Goal: find the biaxial strain in the (001) plane at which the in-plane stress of W3MoS8 (Imm2) reaches -2.5 GPa, within 0.2 GPa. Calculations with GFN1-xTB in tblite 0.8.0 answer this. Calculations are available at -1.6, -0.8, +0.8 and +1.6 % and at no other settings.

Starting at -0.8 %: -1.2 GPa.

More stretching needs more tensile stress. With the current value too high, that points to -1.6 %, which gives -2.6 GPa.

Close enough to -2.5 GPa, and the search stops here.

Between the runs, exactly -2.5 GPa corresponds to about -1.543 %.